# Search over biaxial strain in the (0001) plane for a chosen volume per atom of SiO2 (P6_222)

I search for the biaxial strain in the (0001) plane that gives SiO2 (P6_222) a volume per atom of 13.896 Å³ (tolerance 0.020 Å³), calculating with PET-OMat-S in UPET 0.3.1. My calculations are restricted to -3, -2, -1 and 0 %, so the answer has to come from those runs.

The first setting I try is 0 %. Result: 14.020 Å³. The value so far is too high. Since stretching a crystal usually gives it more volume, I moved to −1 %, which gives 13.901 Å³. That is inside the tolerance, and I need no further runs.